At which strain along [0001] under uniaxial stress does LiSbTe2 (P-3m1) reach a volume per atom of 27.786 Å³, within 0.020 Å³? I worked this out with vdW-DF-cx calculations in SIESTA 5.4.2. Runs are possible at -3, -2, -1 and 0 % and at no setting in between.

The run at 0 % came first, with 28.140 Å³. With the current value too high, and given that stretching a crystal usually gives it more volume, the sensible next step was −2 %. It produced 27.945 Å³. Drawing a straight line through the last two results puts the target near −3.6 %, so I went to the closest setting, −3 %, and got 27.792 Å³. With that, the target of 27.786 Å³ is met within the tolerance, and the search is done.

Below is a table of all the runs described above, in the order I made them.

| strain (%) | volume per atom (Å³) |
|---|---|
| 0 | 28.140 |
| −2 | 27.945 |
| −3 | 27.792 |